We look for the pressure at which Ti2Al5Ni (P2) has a lattice parameter c of 4.80 Å, within 0.01 Å, and run MACE-MPA-0 calculations in MACE 0.3.16 to find it. We can run the calculations only at 0, 4, 8 and 16 GPa.

The first run, at 8 GPa, gives 4.76 Å. The current value is too low. Physics tells us that pressure usually shortens the lattice parameters. On that basis we pick 0 GPa next and get 4.87 Å. From the last two runs, a linear estimate gives about 5.1 GPa. The nearest setting we can use is 4 GPa, and it gives 4.82 Å. Our runs at 4 GPa and 8 GPa enclose 4.80 Å, but both miss it by more than the tolerance, and no setting lies between them. We therefore report 4 GPa as the closest, with 4.82 Å. A linear estimate places 4.80 Å at about 5.3 GPa.